We searched 11 crystals that contain hafnium for one with an effective electron mass of 0.28 mₑ, within 0.02 mₑ, computing the effective electron mass of each candidate in turn with PBE in CP2K. All structures were relaxed with r2SCAN before these calculations. From earlier calculations, the candidates have the following values of minimum direct gap.

| candidate | minimum direct gap (eV) |
|---|---|
| Sr3HfTi2O9 (P4/mmm) | 2.19 |
| Zr3HfSe8 (P1) | 0.77 |
| Mg2HfTiO6 (Fm-3m) | 1.18 |
| ScHf2TaO8 (I-4) | 4.08 |
| BaSrZrHfO6 (F-43m) | 3.41 |
| HfSiC2 (P6_3mc) | 1.18 |
| Zr3HfO8 (Amm2) | 4.31 |
| HfSiSn2O8 (Pmmm) | 1.58 |
| HfGeO4 (P6_3mc) | 4.63 |
| HfSi2GeO8 (P3m1) | 4.07 |
| Y2HfGeO7 (Cm) | 2.26 |

In earlier results for crystals that contain hafnium, the effective electron mass was mostly larger where the minimum direct gap was larger. The search uses this as a guide.

The first candidate is Y2HfGeO7, whose effective electron mass comes out as 0.58 mₑ. The result exceeds the target, so the next choice was Mg2HfTiO6, with its smaller minimum direct gap of 1.18 eV. It gives 0.28 mₑ. With this the target of 0.28 mₑ is met within the tolerance, and this crystal is the answer.